PBE calculations in VASP locate the pressure that gives Li4Cd2GeSnS8 (Pm) a minimum direct gap of 2.23 eV, within 0.01 eV. A prior r2SCAN relaxation fixes the structures used here. The setup permits calculations at 0, 0.5, 1 and 2 GPa and at no other settings.

We start at 0 GPa and obtain 2.18 eV.
Because the first run sits at an end of the range and falls short, the search continues on the one remaining side. Setting 1 GPa follows and yields 2.23 eV.
That result meets the tolerance, and the search ends after two runs.